### The ionisation energy as a search criterion across films with (11-20) faces

We look among 12 films with (11-20) faces for one with an ionisation energy of 4.9 eV, within 0.1 eV. The ionisation energy is calculated for one candidate at a time, with PBEsol in Quantum ESPRESSO.

Earlier calculations give the band gap of each candidate:

| candidate | crystal structure | film | band gap (eV) |
|---|---|---|---|
| Li2Ga2SeS3(11-20) | – | 8 Å, Se at the surface | 1.94 |
| Ga4InSbAs4(11-20) | R3m | 8.3 Å | 0.85 |
| LiNbO3(11-20) | R-3 | 7.8 Å | 3.74 |
| GaAgO2(11-20) | P3m1 | 7.8 Å | 0.83 |
| In3SbP2(11-20) | P3m1 | 4.3 Å | 1.53 |
| AlIn2Sb2P(11-20) | P3m1 | 8.7 Å | 0.85 |
| Cd2PI(11-20) | P3m1 | 4.3 Å | 2.26 |
| Ga2SbP(11-20) | P3m1 | 4.1 Å | 1.50 |
| CdHgTeSe(11-20) | P3m1 | 6.7 Å | 1.26 |
| MgSnO3(11-20) | R-3 | 5.3 Å | 2.08 |
| InCuSe2(11-20) | R3m | 4.1 Å | 1.27 |
| KCaCO3F(11-20) | P-6m2 | 5.1 Å | 4.07 |

This trend holds for films with (11-20) faces in earlier results: a larger band gap mostly means a higher ionisation energy. It guides the next choice.

1. The search begins with Cd2PI(11-20), which gives 5.7 eV.
2. Too high, so a crystal with a smaller band gap is tried: Ga4InSbAs4(11-20), at 0.85 eV, which gives 4.9 eV.

The tolerance is met. The search is complete after two runs.